The target is a density of 5.20 g/cm³ for SrRu2O6 (P-31m), with a tolerance of 0.01 g/cm³. The setting varied is biaxial strain in the (10-10) plane, and each point is calculated with r2SCAN in the unnamed plane-wave code. No settings other than -1.6, -0.8, 0, +0.8 and +1.6 % can be run.

A first calculation at 0 % returns 5.24 g/cm³. The search moves to +1.6 %, because the value is too high and stretching a crystal usually lowers its density. The result there is 5.15 g/cm³. A straight line through the two latest results crosses the target at roughly +0.71 %. With +0.8 % as the nearest available setting, the run gives 5.20 g/cm³. With the result this close to 5.20 g/cm³, within the tolerance, no further runs are needed. The search took three runs.